For Zr2HfTiN4 (P2/m), I searched for the share of N replaced by S that sets its lattice parameter b to 3.156 Å, within 0.006 Å, using PBEsol in the unnamed plane-wave code. I could only run the calculations at 0, 6.25, 12.5 and 25 %, so the answer has to come from those settings.

At 25 %, the result is 3.269 Å. At the edge of the available range, the first setting gives a value above the target. The search is thus restricted to one side. Setting 6.25 % is tried next and yields 3.195 Å. Still not there, although the trend is right. A step further, to 0 %, gives 3.159 Å. This falls within the tolerance, and I stopped there.